### Searching crystals of space group P6_3/mmc for a target density

The question is which of 8 crystals of space group P6_3/mmc has a density of 6.1 g/cm³, within 0.2 g/cm³. We calculate the density one candidate at a time with r2SCAN+rVV10 in VASP. The mean atomic mass of each candidate is already known and is listed below.

| candidate | mean atomic mass (u) |
|---|---|
| GaAs | 72 |
| Sn | 119 |
| SrO | 52 |
| CdF2 | 50 |
| BiS2 | 91 |
| BN | 12 |
| KF | 29 |
| WSe2 | 114 |

Earlier work on crystals of space group P6_3/mmc gives a useful rule of thumb: higher mean atomic mass, mostly higher density. That is what steers the next pick.

We start with WSe2. Its density is 9.1 g/cm³. Above target, so on to GaAs, where the mean atomic mass is lower (72 u). It gives 5.4 g/cm³. From the last two runs, a linear estimate suggests a mean atomic mass near 80 u. BiS2 is closest among the rest at 91 u, and it comes out at 6.2 g/cm³. That matches the target of 6.1 g/cm³, and the search ends with this crystal.